Calculations with PBE in VASP are used to find the thickness of a film with (0001) faces at which the density of states near the Fermi level of Ti (hcp) equals 1.50 states/eV per atom to within 0.03 states/eV per atom. Structures used here come from an earlier relaxation with PBEsol. Only 4.6, 9.2, 13.7 and 18.3 Å are available as settings for the runs.

The initial calculation is made at 9.2 Å and returns 1.70 states/eV per atom.

Too high. With one point the trend is unknown, so 4.6 Å is tried next, giving 2.01 states/eV per atom.

The step was in the wrong direction. A run at 13.7 Å, on the other side, returns 1.49 states/eV per atom.

This agrees with the target within tolerance, which ends the search.